The goal is a band gap of 2.30 eV for BN (zinc blende), within 0.04 eV. We look for the thickness of a film with (110) faces that gives it. The runs use PBE in GPAW. Nothing between the listed points is computed. The available settings are 3.8, 6.4, 9 and 11.5 Å.

Start with 11.5 Å. The value comes out at 2.48 eV.

With the extreme setting yielding an excessive value in the first run, the remaining candidates all lie on a single side. The subsequent calculation at 6.4 Å returns 2.22 eV.

Now the target is caught between 6.4 Å and 11.5 Å. We run at 9 Å. The result is 2.31 eV.

This meets the target 2.30 eV within the tolerance. No more runs are needed.

Below is the full list of runs. Each row is one run, in the order it was made.

<table>
<tr><th>thickness (Å)</th><th>band gap (eV)</th></tr>
<tr><td>11.5</td><td>2.48</td></tr>
<tr><td>6.4</td><td>2.22</td></tr>
<tr><td>9</td><td>2.31</td></tr>
</table>